Here we search 9 films with (11-20) faces for an electron affinity of 3.987 eV, to within 0.040 eV. Each candidate is calculated in turn with HSE03, using VASP. The structures used here had been relaxed beforehand with a different method, PBE.

Here is the band gap for each candidate, taken from earlier calculations.

| candidate | crystal structure | film | band gap (eV) |
|---|---|---|---|
| Al5As4P(11-20) | R3m | 8.0 Å | 1.698 |
| RbAsF6(11-20) | R-3 | 7.8 Å | 7.249 |
| BaCeO2F2(11-20) | R3m | 4.1 Å | 3.614 |
| ZnCdTeSe(11-20) | P3m1 | 8.7 Å | 2.124 |
| AlBSbAs(11-20) | R3m | 7.8 Å | 1.092 |
| GaInAs2(11-20) | P3m1 | 8.4 Å | 1.591 |
| B2SbP(11-20) | P3m1 | 8.7 Å | 0.765 |
| Ga4As3P(11-20) | R3m | 10.1 Å | 1.334 |
| TiSiC2(11-20) | R3m | 9.6 Å | 1.323 |

The choice is guided by a trend seen earlier for films with (11-20) faces: those with a larger band gap tend to have a smaller electron affinity.

The first candidate is BaCeO2F2(11-20), with an electron affinity of 2.306 eV.

Too low, so the next pick has a smaller band gap. That is AlBSbAs(11-20), at 1.092 eV, and it comes out at 4.221 eV.

By a straight line through the two latest points, the target corresponds to a band gap of about 1.400 eV. We pick Ga4As3P(11-20), at 1.334 eV, and get 4.005 eV.

This crystal meets the target, so the search is done.